# Matching a required Debye temperature within a set of crystals that contain zinc

The task is to find which of 12 crystals that contain zinc has a Debye temperature of 232.9 K, within 4.0 K. The Debye temperature is calculated for one candidate at a time with PET-MAD-S 1.6 in UPET.

The following table lists the volume per atom for each candidate, taken from earlier calculations.

```
candidate	structure	volume per atom (Å³)
Zn4CdTeSe4	R3m	24.93
Zn6Sb3As	R-3m	23.45
Zn4TeSe2S	Pmm2	23.23
Zn2Cd2TeSe2S	P3m1	26.21
MgZnSe2	P-4m2	24.47
CdZnS2	R3m	22.36
ZnSnSb2	I-42d	31.42
Zn6Te5Se	Cm	27.48
Zn5Te2Se3	Imm2	24.93
LiZnPTe4	I-4	31.49
ZrZn3	Cu3Au type	16.39
Zn7Te5SeS	Cm	26.23
```

The choice of candidate follows a trend from earlier results for crystals that contain zinc: where the volume per atom is larger, the Debye temperature is mostly lower.

1. The first candidate is ZnSnSb2, with a Debye temperature of 217.4 K.
2. The result is too low, so the next candidate has a smaller volume per atom: Zn6Te5Se, with 27.48 Å³. It gives 230.4 K.

With this value inside the tolerance, the crystal is the one sought, and the workflow finishes after two runs.